Out of 14 crystals of space group R3m, one is sought whose minimum optical phonon frequency equals 22 cm⁻¹ within 4 cm⁻¹. The minimum optical phonon frequency is computed candidate by candidate with PET-OMat-S in UPET 0.3.1. The table below lists the bulk modulus for each candidate. These values come from earlier calculations.

\begin{tabular}{lr}
\hline
candidate & bulk modulus (GPa) \\
\hline
YSc2In2N5 & 169.2 \\
HfMoSiC & 178.2 \\
AlIn4Sb2P3 & 48.7 \\
Ni3Ag4Mo & 135.2 \\
HfWSiC & 188.0 \\
CrCd2Pt2Ru & 49.6 \\
AlGa6As4N3 & 78.4 \\
HfCrSiC & 161.1 \\
CuHgTeS & 50.0 \\
AlIn6As3P4 & 55.9 \\
Fe2CoNi2 & 164.3 \\
GaInBiSb & 34.7 \\
Al2In2AsN5 & 127.8 \\
AgPd3Sn & 100.3 \\
\hline
\end{tabular}

Among crystals of space group R3m, the bulk modulus and the minimum optical phonon frequency mostly rise together, according to earlier results. The search uses this relation. The first candidate is HfCrSiC. Its minimum optical phonon frequency comes out as 151 cm⁻¹. This result is too high. A crystal with a lower bulk modulus is taken next. This is GaInBiSb, with a bulk modulus of 34.7 GPa, and it gives 24 cm⁻¹. This is the crystal that was looked for. No further candidate needs to be examined.